The task is to pick out, from 11 films that contain titanium, one with a density of states near the Fermi level of 0.49 states/eV per atom within 0.02 states/eV per atom. The candidates are calculated singly with PW91 in SIESTA. From previous calculations we know the mean nearest-neighbour distance for every candidate. Here they are:

<table>
<tr><th>candidate</th><th>crystal structure</th><th>film</th><th>mean nearest-neighbour distance (Å)</th></tr>
<tr><td>TiCu(100)</td><td>P4/nmm</td><td>9.4 Å</td><td>2.5693</td></tr>
<tr><td>Ti4PdSi(11-20)</td><td>P-6m2</td><td>6.7 Å</td><td>2.5569</td></tr>
<tr><td>Ti2Si2GeC(010)</td><td>–</td><td>8 Å, C at the surface</td><td>2.3534</td></tr>
<tr><td>HfTiN(100)</td><td>Pmn2_1</td><td>7.9 Å</td><td>2.0692</td></tr>
<tr><td>Ti2TaSi2Ge(010)</td><td>–</td><td>8 Å, Ta at the surface</td><td>2.5218</td></tr>
<tr><td>Ti2Si2GeSn(010)</td><td>–</td><td>8 Å, Sn at the surface</td><td>2.5621</td></tr>
<tr><td>TiGaN2(001)</td><td>–</td><td>8 Å, Ti at the surface</td><td>2.1124</td></tr>
<tr><td>Ti2CN(110)</td><td>P4/mmm</td><td>4.2 Å</td><td>2.0818</td></tr>
<tr><td>TiPdSi2(100)</td><td>Pmn2_1</td><td>7.8 Å</td><td>2.5099</td></tr>
<tr><td>TiW4(110)</td><td>C2/m</td><td>8.4 Å</td><td>2.6033</td></tr>
<tr><td>TiSiGe(010)</td><td>–</td><td>8 Å, Ge at the surface</td><td>2.5321</td></tr>
</table>

In earlier results for films that contain titanium, those with a larger mean nearest-neighbour distance have tended to show a higher density of states near the Fermi level, and we use that to choose the next candidate.

Starting with TiGaN2(001), we get a density of states near the Fermi level of 0.41 states/eV per atom. The value is too low, so we went for TiPdSi2(100), which has a larger mean nearest-neighbour distance of 2.5099 Å. It gives 0.53 states/eV per atom. From the last two points, a straight line suggests a mean nearest-neighbour distance of about 2.3774 Å. We picked Ti2Si2GeC(010), the closest remaining candidate at 2.3534 Å, and got 0.49 states/eV per atom. This is the one we were looking for, found after three runs.